**Biaxial strain in the (001) plane as a means of setting the density of Pt2SiGe (P2_1/m)**

The question addressed here is what biaxial strain in the (001) plane gives Pt2SiGe (P2_1/m) a density of 13.202 g/cm³, within 0.009 g/cm³. It is answered by a sequence of PBEsol calculations in Quantum ESPRESSO 7.5. Calculations are available only at the following settings: -0.5, 0, +0.5 and +1 %.

Starting at 0 %, the value obtained is 13.144 g/cm³.

So far the result is too low. It is known that stretching a crystal usually lowers its density. The search therefore moves to -0.5 %, which yields 13.205 g/cm³.

This value meets the target of 13.202 g/cm³ within the tolerance, which concludes the search.